For TaNbC2 (P-6m2), the task is to tune the share of Nb replaced by W until the lattice parameter a is 2.974 Å, within 0.003 Å. Each setting is calculated with PBEsol in Quantum ESPRESSO. Only the settings 0, 33.3, 66.7 and 100 % are available for runs.

At 0 %, the starting point, the result is 3.025 Å. The first run already used the setting at the end of the range, and its value came out too high. Only settings on one side remain, so the next run used 66.7 %, which gave 2.976 Å. This lies close enough to the target value of 2.974 Å, so no further runs are needed.